Matching a target band gap within crystals that contain rubidium

Which of 8 crystals that contain rubidium has a band gap of 0.89 eV, within 0.10 eV? Band gap is calculated one candidate at a time with PBEsol in Quantum ESPRESSO.

From earlier calculations, the candidates have the following formation energies.

| candidate | formation energy (eV/atom) |
|---|---|
| Rb6TeSe2 (Immm) | -1.029 |
| Rb4TiPtH12 (P-3m1) | -0.212 |
| RbOs2C6 (Fd-3m) | 1.782 |
| RbAg3Cl4 (Pm-3m) | -0.678 |
| RbK3Ta4O12 (C2) | -2.698 |
| RbW3 (Fm-3m) | 1.988 |
| Cs3RbI4 (Im-3m) | -1.689 |
| Rb2KAu3Sb2 (R-3m) | -0.390 |

Among crystals that contain rubidium, a higher formation energy has mostly gone with a smaller band gap in earlier results. The choice follows this.

Beginning with RbW3, the result is 0.00 eV. The result is too low, so RbOs2C6 follows, its formation energy lower at 1.782 eV/atom. Result 0.00 eV. The value lies below the target, and a candidate with a lower formation energy is taken: Rb4TiPtH12 (-0.212 eV/atom), which gives 0.82 eV. This crystal lies within tolerance of the target, and the search is complete.